One candidate at a time, the basal-plane thermal expansion coefficient at 300 K of 8 crystals of space group P-3m1 that contain antimony is calculated with PBEsol in VASP 6.6.1 until one lies within 0.10 ×10⁻⁶/K of 12.39 ×10⁻⁶/K.

The table below lists the formation energy for each candidate, taken from earlier calculations.

| candidate | formation energy (eV/atom) |
|---|---|
| CuPdSb2 | −0.25 |
| SrMg2Sb2 | −0.76 |
| CuPtSb2 | −0.27 |
| Mg3Sb2 | −0.37 |
| CaCd2Sb2 | −0.45 |
| BaMg2Sb2 | −0.78 |
| NiCuSb2 | −0.18 |
| CaMg2Sb2 | −0.72 |

Among crystals of space group P-3m1 that contain antimony, a higher formation energy has mostly gone with a larger basal-plane thermal expansion coefficient at 300 K in earlier results. The choice of candidates follows this trend.

1. Starting with BaMg2Sb2, the calculation gives 11.78 ×10⁻⁶/K.
2. The value lies below the target, so the search turns to a higher formation energy and takes CaMg2Sb2, at −0.72 eV/atom. This gives 12.34 ×10⁻⁶/K.

That value lies close enough to 12.39 ×10⁻⁶/K, and this crystal ends the search after two runs.